This search looked for a crystal among 11 crystals that contain tungsten whose elastic constant C33 was 55.7 GPa to within 0.4 GPa. Each candidate was calculated separately with rVV10 in the unnamed code. The following values of formation energy, one per candidate, came from earlier calculations.

```
candidate	structure	formation energy (eV/atom)
W3MoO8	P-6m2	-2.017
WMoTe2Se2	P-6m2	-0.289
W3MoS8	P-6m2	-0.918
W3MoTe8	P-6m2	-0.024
WTeSe	P-3m1	-0.185
NbWMo2S8	P-6m2	-0.990
NbW3Se8	P-6m2	-0.535
NbWS4	P-6m2	-1.018
W4Te7Se	P3m1	-0.021
W3MoSe8	P-6m2	-0.493
NbWSe4	P-6m2	-0.617
```

Earlier results for crystals that contain tungsten showed that those with a higher formation energy mostly had a lower elastic constant C33. This guided the choice of candidates. The first candidate was NbWMo2S8, with an elastic constant C33 of 58.8 GPa. To bring the value down toward the target, NbWSe4 was taken next for its higher formation energy of -0.617 eV/atom. The result was 58.5 GPa. Since the last result exceeded the target, WMoTe2Se2 was tried next, as its formation energy of -0.289 eV/atom was higher. It gave 53.3 GPa. The last two results, joined by a straight line, suggested a formation energy of about -0.440 eV/atom. The next run was therefore for W3MoSe8, at -0.493 eV/atom, and gave 55.9 GPa. This crystal was accepted as the one sought, which ended the search.